**Determination of the biaxial strain in its plane at which Bi2Te3 (single layer) attains a target mean nearest-neighbour distance**

The aim was to find the biaxial strain in its plane for which the mean nearest-neighbour distance of Bi2Te3 (single layer) equals 3.1148 Å to within 0.0010 Å. To this end, PBE calculations were run with VASP 6.6.1. The accessible settings are restricted to -1, 0, +1 and +2 %, and no runs are possible at any other value.

The search was started at 0 %. The result was 3.1233 Å. So far the result is too high. It is known that stretching a crystal usually moves its atoms apart. Accordingly, -1 % is chosen as the next setting, and 3.1144 Å is obtained. This lies within the tolerance, and the search is ended.